# Finding the biaxial strain in the (100) plane that gives B3PN2 (Imm2) a target mean nearest-neighbour distance

You vary the biaxial strain in the (100) plane for B3PN2 (Imm2) until its mean nearest-neighbour distance comes to 1.6853 Å within 0.0030 Å. The calculations run in SIESTA 5.4.2 with BLYP. Only the settings 0, +1.2, +2.4 and +3.6 % are available for runs.

The first run, at +3.6 %, gives 1.7250 Å. So far the result is too high. We know that stretching a crystal usually moves its atoms apart. This tells us which side to search, and the next run uses +1.2 %, which gives 1.6865 Å. The value is within the tolerance, and the search ends after two runs.